The question was what biaxial strain in the (001) plane brings the mean nearest-neighbour distance of CdHgTeSe (Pmm2) to 2.6963 Å, give or take 0.0007 Å. I searched for the answer with r2SCAN+rVV10 in VASP 6.6.1. I can't choose the setting freely. The runs can be done at -3, -2, -1 and 0 % and at no other values.

I started at -2 % and got 2.7007 Å. The value so far was too high. Since stretching a crystal usually moves its atoms apart, I knew which side to go to, and the next run at -3 % gave 2.6961 Å. Close enough to the target, so I stopped here. Interpolating between the runs, exactly 2.6963 Å would be reached at about -2.96 %.